## Searching crystals that contain sulfur for a given minimum direct gap

This page records a search among 11 crystals that contain sulfur for a minimum direct gap of 3.002 eV (tolerance 0.080 eV). Each candidate was calculated individually with PBEsol as implemented in VASP. Earlier calculations provide the formation energy for every candidate, as given in the following table.

```
candidate,structure,formation energy (eV/atom)
K2TiSb2S6,P-3,-0.91
K2BaS2,P-3m1,-1.45
BiSI,Pnma,-0.53
BePbS2,P3m1,-0.55
Zn6Te2SeS3,Pmm2,-0.61
Mg5Cd3S8,P222,-1.12
CsLaS2,R-3m,-1.91
Pb2SeS,P2/m,-0.54
Cd3TeS2,Cmc2_1,-0.53
CaS,rock salt,-2.21
MgPbSeS,P-6m2,-0.87
```

Among crystals that contain sulfur, a higher formation energy has in earlier results mostly gone together with a smaller minimum direct gap, and the search makes use of this.

Starting with BiSI, the result is 1.695 eV. To raise the result, a candidate with a lower formation energy is needed. K2BaS2, at −1.45 eV/atom, gives 2.814 eV. As the result falls short of the target, the search moves to a lower formation energy. The next candidate, CsLaS2 (−1.91 eV/atom), yields 2.495 eV. Contrary to the rule of thumb, the result for CsLaS2 moved away from the target, so the formation energy is evidently not the only factor. The search continues. The next candidate is CaS, selected for its lower formation energy of −2.21 eV/atom, since the previous value was too low. Its result is 3.003 eV. Since the value is within the tolerance, this crystal is identified as the one sought, and no further candidates need to be examined.